Screening films that contain silicon for a target work function

The question was which of 10 films that contain silicon had a work function of 4.80 eV, within 0.03 eV. The work function was calculated for one candidate at a time with PBEsol in GPAW. Earlier calculations had given the mean nearest-neighbour distance for each candidate, listed in the table below.

| candidate | crystal structure | film | mean nearest-neighbour distance (Å) |
|---|---|---|---|
| Ni2SiGe(110) | Pmm2 | 6.8 Å | 2.3323 |
| Ru2SiGe(010) | Pmn2_1 | 11.7 Å | 2.4413 |
| MnCo2Si(110) | Heusler | 7.9 Å | 2.3569 |
| Si3Ge2C(11-20) | P3m1 | 5.4 Å | 2.1555 |
| Si3GeC2(010) | Cc | 15.2 Å | 1.9618 |
| PtSi(100) | – | 11 Å, Si at the surface | 2.3963 |
| SiSn3(110) | I-42d | 5.6 Å | 2.8514 |
| TaSi2(001) | – | 8 Å, Si at the surface | 2.5510 |
| WMoSi4(110) | P4/mmm | 4.5 Å | 2.5197 |
| ScSi(100) | Cmcm | 7.9 Å | 2.5571 |

For films that contain silicon, earlier results indicated that the work function was mostly smaller where the mean nearest-neighbour distance was larger. This rule guided the search.

The search began with TaSi2(001), which gave 4.15 eV. A candidate with a smaller mean nearest-neighbour distance was needed because the result was too low. Si3Ge2C(11-20), with 2.1555 Å, gave 4.86 eV. To bring the value down, MnCo2Si(110) was calculated next, its mean nearest-neighbour distance being 2.3569 Å and thus larger. The result was 4.92 eV. MnCo2Si(110) went against the expected trend, moving away from the target, which showed that more than the mean nearest-neighbour distance mattered. To bring the value down, Ru2SiGe(010) was calculated next, its mean nearest-neighbour distance being 2.4413 Å and thus larger. The result was 4.78 eV. This was the crystal sought, and the search ended after four runs.